HgGeO3 (R32): finding the biaxial strain in the (0001) plane that gives the wanted mean nearest-neighbour distance

At what biaxial strain in the (0001) plane does HgGeO3 (R32) get a mean nearest-neighbour distance of 2.0100 Å, within 0.0010 Å? Calculations with WC in SIESTA 5.4.2 answer that. Runs were only possible at -3, -2, -1 and 0 %, so the answer is limited to those points.

I began at -2 % and got 1.9926 Å.

The value so far is too low. Since stretching a crystal usually moves its atoms apart, the next setting to try is -1 %, which gave 2.0010 Å.

From a linear estimate through the last two runs, the target should be near +0.1 %. The closest available setting, 0 %, gives 2.0101 Å.

That is within tolerance of the target, so the search stops here.